### Search over biaxial strain in the (001) plane for a chosen strain normal to the plane of NbMo3As4 (Pm)

For NbMo3As4 (Pm), the biaxial strain in the (001) plane is sought at which the strain normal to the plane comes to 0.39 % (within 0.09 %). Calculations with PET-MAD-S 1.6 in UPET 0.3.1 were used for this. Only a fixed set of settings can be used for the runs, namely -1, -0.5, +0.5 and +1 %.

The first run, at +1 %, gives -0.86 %.

The value so far is too low. Since a crystal that is stretched in a plane usually gets thinner across it, the next run uses -0.5 %, which gives 0.44 %.

With this, the tolerance is satisfied and the search was stopped.